Finding a target band gap among crystals that contain tin

Among 12 crystals that contain tin, we looked for one with a band gap of 2.3 eV, within 0.1 eV. The band gap was calculated with PBEsol in CP2K, candidate by candidate. Before these calculations, the structures were relaxed with r2SCAN.

The mean atomic mass did not need calculating. It was known for all candidates, as follows.

```
candidate	structure	mean atomic mass (u)
HfSnO4	I4_1md	60.2
SnSiO4	I-4	35.1
Hf3SnO8	P-4m2	65.2
SnSiO4	P321	35.1
V6GeSn	Pm-3	62.1
Hf2SiSnO8	Cmm2	52.6
BaSn2PbO6	Pmm2	67.8
HfGe2SnO8	I-4	47.5
Ba2TiSnO6	Fm-3m	53.7
Ba3TiSn2O9	P4/mmm	56.1
HfSn3O8	C222	55.2
ZrSi4Ge2SnO16	Cm	30.1
```

We relied on a trend seen in crystals that contain tin. Where the mean atomic mass was higher, the band gap was mostly smaller. The next candidate was picked on that basis.

We started with SnSiO4 (P321). It gave 2.5 eV. Too high. The next candidate needed a higher mean atomic mass. HfGe2SnO8 had 47.5 u and gave 2.4 eV. That result lay within the tolerance. This was the crystal looked for, found after two runs.